Looking for the biaxial strain in the (001) plane that gives ZrTiPb2O6 (I4/m) a volume per atom of 13.354 Å³ (within 0.050 Å³). Using PBE in SIESTA. Settings are limited to -1.5, 0, +1.5 and +3 %. Other values cannot be run.

First calculation at +1.5 % gives 13.701 Å³.

Value too high at this point. Stretching a crystal usually gives it more volume, so we try −1.5 % next. The run gives 13.228 Å³.

By a straight line through the last two points, the target lies at about −0.7 %. The run at 0 %, the closest setting available, gives 13.456 Å³.

Target 13.354 Å³ sits between −1.5 % and 0 %. No available setting in between. Neither result is within the tolerance. Closest: 0 %, 13.456 Å³. Straight-line estimate for the target: about −0.7 %.

Table of runs, in order:

| strain (%) | volume per atom (Å³) |
|---|---|
| 1.5 | 13.701 |
| −1.5 | 13.228 |
| 0 | 13.456 |